Finding a crystal with a target band gap among crystals of two elements

The question is which of 8 crystals of two elements has a band gap of 16.08 eV, within 0.30 eV. The band gap is calculated for one candidate at a time with LC-ωPBE in VASP 6.6.1. The atomic positions and cell shapes were taken from a prior HSE06+D3 relaxation.

As a guide, the mean atomic mass of all candidates is listed here.

| candidate | structure | mean atomic mass (u) |
|---|---|---|
| CO2 | rutile | 14.7 |
| PbF4 | C2/c | 56.6 |
| SF6 | Im-3m | 20.9 |
| TiS3 | P2_1/m | 36.0 |
| SnF4 | C2/c | 38.9 |
| GeF4 | C2/c | 29.7 |
| CF4 | C2/c | 17.6 |
| SiF4 | C2/c | 20.8 |

To choose the next candidate, it helps that for crystals of two elements a higher mean atomic mass has mostly gone with a smaller band gap in earlier results.

1. Starting with GeF4, the calculated band gap is 14.20 eV.
2. Since the result is too low, I moved to a crystal with a lower mean atomic mass, namely SF6 (20.9 u), which gives 15.29 eV.
3. That falls short, so the next candidate is CF4, with a lower mean atomic mass of 17.6 u. Its result is 17.67 eV.
4. A linear estimate based on the last two results points to a mean atomic mass of around 19.8 u. I took SiF4, whose mean atomic mass of 20.8 u is closest, and got 16.12 eV.

With this result the crystal counts as a match for 16.08 eV, and no further candidates need to be checked.